The task: find which of 8 crystals of four elements reaches a band gap of 2.0 eV, within 0.1 eV, calculating one candidate at a time with PBEsol in CP2K. The table lists the formation energy of each candidate from earlier calculations.

```json
[
  {"candidate": "SrMnSO6 (P312)", "formation energy (eV/atom)": -1.833},
  {"candidate": "Ba2MgTeO6 (Fm-3m)", "formation energy (eV/atom)": -2.253},
  {"candidate": "Co2NiPtB4 (Pm)", "formation energy (eV/atom)": -0.262},
  {"candidate": "Ga3BSb2N2 (Pm)", "formation energy (eV/atom)": -0.141},
  {"candidate": "Lu2MgHfO6 (R3)", "formation energy (eV/atom)": -3.426},
  {"candidate": "Al2GaInO6 (P-3m1)", "formation energy (eV/atom)": -2.335},
  {"candidate": "Ni6PtIrSi8 (Pm)", "formation energy (eV/atom)": -0.594},
  {"candidate": "TiCrCN (Cm)", "formation energy (eV/atom)": -0.911}
]
```

In earlier results for crystals of four elements, formation energy and band gap mostly move in opposite directions, a higher formation energy coming with lower values of band gap. The next candidate is chosen accordingly.

First comes SrMnSO6, which gives 1.0 eV.

Too low. Moving to a lower formation energy, the next candidate is Al2GaInO6 (-2.335 eV/atom), which yields 2.4 eV.

Through the last two results, a straight line meets the target near a formation energy of -2.192 eV/atom. Ba2MgTeO6, with -2.253 eV/atom, is closest of those left and gives 2.0 eV.

The search therefore ends here with the crystal sought.